Using PBE in SIESTA, we searched for the biaxial strain in the (001) plane giving a minimum direct gap of 1.609 eV for SiGeSnN4 (Pm), to within 0.009 eV. Runs were possible only at -2, -1, 0, +1 and +2 %.

A first run at 0 % gave 1.570 eV. As the value was too low and the direction unclear, we made a second run at +1 %. The result was 1.503 eV. Following a straight line through the previous two runs to about −0.6 %, we ran at the nearest setting, −1 %, and obtained 1.614 eV. This met the target of 1.609 eV within the tolerance after three runs in total.